It is to be determined at which strain along [001] under uniaxial stress a mean nearest-neighbour distance of 2.4762 Å ± 0.0004 Å is obtained for TiSi (Pnma). PBEsol calculations are run in VASP for this. Runs may be carried out at 0, +0.8, +1.6 and +2.4 %, and at no other settings.

The search is started at 0 %, where 2.4676 Å results.

Because stretching a crystal usually moves its atoms apart, a value that is too low indicates on which side the next setting should lie. The setting +0.8 % was taken and yielded 2.4754 Å.

The last step went the right way but not far enough, so +2.4 % is tried next. It gives 2.4773 Å.

From a straight line through the last two results, the target is expected near +1.47 %. The run is made at +1.6 % and gives 2.4763 Å.

With this, the target of 2.4762 Å is met within the tolerance, and the search is ended.